### Sc3AlInN5 (Imm2): finding the share of Sc replaced by Y that gives a wanted volume per atom

The aim here is to find the share of Sc replaced by Y at which Sc3AlInN5 (Imm2) has a volume per atom of 11.6 Å³, to within 0.1 Å³. The runs were done with PBEsol in VASP. Bear in mind that we can only look at 0, 33.3, 66.7 and 100 %, since those are the settings for which runs can be done here.

A first calculation at 100 % yields 13.0 Å³. The first run sat at one end of the available settings and its value came out too high. That leaves only the settings on one side, so the next run uses 33.3 %, which gives 11.6 Å³. That meets the target within the tolerance, which ends the search after two runs.